What biaxial strain in the (0001) plane puts the band gap of GaAlN2 (P3m1) at 2.762 eV? Within 0.020 eV is good enough. We try settings one by one with PBEsol in VASP. Runs are possible at 0, +1, +2 and +3 %. That's the full list.

Let's begin at 0 %. We get 2.839 eV. The first run used the extreme setting. Its value came out too high. That leaves one direction. We try +2 % and get 2.594 eV. Put a straight line through those two points. The target sits at roughly +0.6 %. We run +1 %, the nearest setting, and get 2.764 eV. Close enough to 2.762 eV. We can stop.